This section searches 13 crystals that contain boron for an elastic constant C11 of 353.88 GPa, with a tolerance of 20.00 GPa. The elastic constant C11 of each candidate is computed in turn with UPET 0.3.1 at the PET-OMAD-S level.

For each candidate, the formation energy is already known from earlier calculations and is shown in the table.

| candidate | structure | formation energy (eV/atom) |
|---|---|---|
| AlB2PN2 | P3m1 | −0.67 |
| SrHfB4C4 | P4/m | −0.24 |
| AlB2N3 | P3m1 | −1.08 |
| ReB2 | P6_3/mmc | −0.46 |
| GaBN2 | R3m | −0.59 |
| B3SbAsP | P3m1 | 0.06 |
| Ta3SiB2 | P-3m1 | −0.49 |
| GaBN2 | P-4m2 | −0.67 |
| HfAl3B8 | P6/mmm | −0.25 |
| B2SbAs | R3m | 0.23 |
| In4BSb4As | R-3m | 0.22 |
| Y3ZrB8 | P6/mmm | −0.74 |
| Al2BAsP2 | I-4m2 | −0.24 |

Among crystals that contain boron, a higher formation energy has mostly gone together with a lower elastic constant C11 in earlier results, and the choice was made accordingly. Starting with Ta3SiB2, the calculated elastic constant C11 is 296.17 GPa. The value is under the target. Next is AlB2PN2, whose formation energy is lower, at −0.67 eV/atom. The result is 346.73 GPa. This is the crystal being searched for, and the search ends after two runs.